**A search among crystals that contain tantalum for a chosen mean nearest-neighbour distance**

Among 12 crystals that contain tantalum, I wanted to find one with a mean nearest-neighbour distance of 2.73 Å, allowing 0.02 Å. Rather than calculating all of them, I computed the mean nearest-neighbour distance with rev-vdW-DF2 in VASP 6.6.1 for one candidate after another.

I list here the mean atomic mass of the candidates, a quantity already available for all of them.

```
candidate	structure	mean atomic mass (u)
TaTlSe4	P-6m2	117
TiTaCN	R3m	64
TaSi7Ge4C4	P3m1	45
ZrTaC2	P4/mmm	74
TaS2	R3m	82
TaN	NiAs type	97
TiTaNbC3	P-3m1	60
ZrTaSnSe6	P3m1	96
TaP	WC type	106
TaVN2	P-6	65
Ta2NbReTe8	P3m1	138
TaNb3P4	C2	73
```

In earlier results for crystals that contain tantalum, the mean atomic mass and the mean nearest-neighbour distance have mostly risen together, a higher mean atomic mass going with a larger mean nearest-neighbour distance. I follow this trend in picking the next candidate. A first calculation, for TaVN2, gives 2.04 Å. The result is below the target. Moving to a higher mean atomic mass, I took TaTlSe4, at 117 u, which gives 2.73 Å. The search is over: this is the crystal that meets the target of 2.73 Å.